Goal: find the biaxial strain in the (001) plane at which WSe3 (P-42_1m) has a volume per atom of 33.109 Å³, give or take 0.090 Å³. Method: PBE+D3(BJ) in VASP 6.6.1. The settings we could run are -1.6, -0.8, 0, +0.8 and +1.6 %. Nothing in between was computed.

At +1.6 % the result is 34.412 Å³. The value so far is too high. Since stretching a crystal usually gives it more volume, the next run goes to 0 %, which gives 33.530 Å³. The last two runs, joined by a straight line, hit the target at roughly -0.76 %. -0.8 % is the nearest setting I can use, and it gives 33.104 Å³. Good enough. The search ends here, after three runs in total.